This study searches 10 crystals that contain silicon for a minimum direct gap of 2.97 eV within 0.20 eV. Each candidate is evaluated in turn with HSE06+D3(BJ) as implemented in VASP. The crystal structures had previously been relaxed with r2SCAN+D3(BJ).

The candidates and their known values of the mean atomic mass are given in the following table.

```
candidate  structure  mean atomic mass (u)
Si3GeS8        I-42m                    34
SiP             R-3m                    30
SiO2       CdI2 type                    20
SiSe2      CdI2 type                    62
SiSeS           P2/m                    46
SiTe2           Ibam                    94
Si3GeO8        I-42m                    24
SiS2            Ibam                    31
SiP              R3m                    30
SiCN2         Pmn2_1                    17
```

In the case of crystals that contain silicon, earlier work shows that a higher mean atomic mass is largely associated with a smaller minimum direct gap, and the search is steered accordingly.

We begin with SiS2 (Ibam), for which the minimum direct gap is 4.26 eV. With the value too high, a higher mean atomic mass is sought, and SiSeS (46 u) is selected. It returns 1.56 eV. A straight line through the last two results places the target at a mean atomic mass of about 38 u. Of the remaining candidates, Si3GeS8 (34 u) comes closest and gives 2.64 eV. The search concludes without identifying a suitable crystal. The data gathered so far, together with the search criterion, place the required mean atomic mass in the range 31 u to 34 u, yet no candidate still awaiting calculation lies in this range. The nearest value, 2.64 eV, belongs to Si3GeS8.